## Search among films with (100) faces for a wanted electron affinity

The task was to find which of 8 films with (100) faces had an electron affinity of 1.07 eV, within 0.10 eV. The electron affinity was calculated with BLYP in SIESTA for one candidate at a time. The geometries came from an earlier relaxation with PBEsol.

We started from the band gap of the candidates, which earlier calculations had already provided, as given below.

```
candidate	crystal structure	film	band gap (eV)
BaCdPF(100)	P4/nmm	4.3 Å	1.2
Na5Br2Cl3(100)	C2/m	4.5 Å	5.0
NbCoO4(100)	C2/m	5.8 Å	0.2
NbGaO4(100)	I-4m2	5.7 Å	1.9
TiO2(100)	C2/m	5.8 Å	3.4
Al3As2P(100)	I-4m2	7.9 Å	1.4
KCu3S2(100)	C2/m	19.8 Å	0.6
GaCuO2(100)	Pna2_1	13.3 Å	0.2
```

Previous results for films with (100) faces pointed to a smaller electron affinity in those with a larger band gap, and this served as the guide for the search.

We started with Al3As2P(100), which gave 3.72 eV.

The result was above the target, and we moved to a larger band gap with TiO2(100) (3.4 eV), which gave 4.19 eV.

TiO2(100) did not follow the rule of thumb, and its result ended further from the target. The band gap therefore did not fully decide the outcome, and we carried on. With the result too high, we chose Na5Br2Cl3(100), whose band gap of 5.0 eV was larger. Its calculation gave 1.04 eV.

That result matched 1.07 eV within the tolerance, so the search stopped after three runs.